This section reports on a search for the pressure at which BaTiV2O8 (I-4m2) attains a minimum direct gap of 1.477 eV, with a tolerance of 0.005 eV. All runs use LDA in VASP. Runs are possible at 0, 1.5, 3 and 6 GPa and at no other settings.

The initial run was made at 6 GPa and produced 1.575 eV. The first run used the setting at one end of the range, and its value came out too high. That leaves only the settings on one side, so 3 GPa is tried next. It gives 1.532 eV. A straight line through the last two runs reaches the target at about -0.8 GPa. The nearest available setting is 0 GPa, which gave 1.480 eV. This value agrees with the target of 1.477 eV within the tolerance, and the search ends here.